# Screening crystals of space group Fm-3m for a target value of longitudinal speed of sound

This section follows a search among 9 crystals of space group Fm-3m for a longitudinal speed of sound of 2.52 km/s, within 0.09 km/s, in which the candidates are calculated one at a time with PBE in VASP.

As a starting point, the following table lists the volume per atom for each candidate, as known from earlier calculations.

| candidate | volume per atom (Å³) |
|---|---|
| K2HfCl6 | 29.685 |
| Cs2NaGaF6 | 17.302 |
| K2SiF6 | 15.658 |
| Cs2NaBiF6 | 20.366 |
| K2LiAlF6 | 12.685 |
| Rb2HfCl6 | 31.368 |
| Sr6BiAsN2 | 27.997 |
| Cs2NiF6 | 20.802 |
| Cs2HfCl6 | 34.271 |

Earlier results for crystals of space group Fm-3m show that those with a larger volume per atom mostly have a lower longitudinal speed of sound. This guides the choice among the candidates.

The search starts with Cs2HfCl6, and the result is 2.02 km/s.

Being too low, this points towards a smaller volume per atom. The candidate Rb2HfCl6, with a volume per atom of 31.368 Å³, gives 2.25 km/s.

The last two results, read as a straight line, place the target at a volume per atom of about 27.960 Å³. This points to Sr6BiAsN2, the nearest of the remaining candidates at 27.997 Å³, which gives 4.40 km/s.

A linear estimate through the last two points gives a volume per atom of about 30.945 Å³ for the target. The remaining candidate closest to this is K2HfCl6, with 29.685 Å³, and the calculation gives 2.56 km/s.

This meets the target 2.52 km/s within the tolerance, and the search among the crystals concludes after four runs.